Using GPAW at the PBEsol level, we search for the share of Se replaced by S at which GeSe2 (I-42d) attains a lattice parameter a of 5.7605 Å, to within 0.0100 Å. No settings other than 0, 25, 75 and 100 % were included in the calculations.

Starting at 25 %, we obtain 5.7258 Å. The value is too low. Since one run alone does not show which way to proceed, a further run is made at 75 %, which yields 5.6316 Å. A linear estimate from the two latest runs gives approximately 7 %. Running at the nearest available setting, 0 %, yields 5.7610 Å. As this matches 5.7605 Å within the tolerance, the procedure is complete after three runs.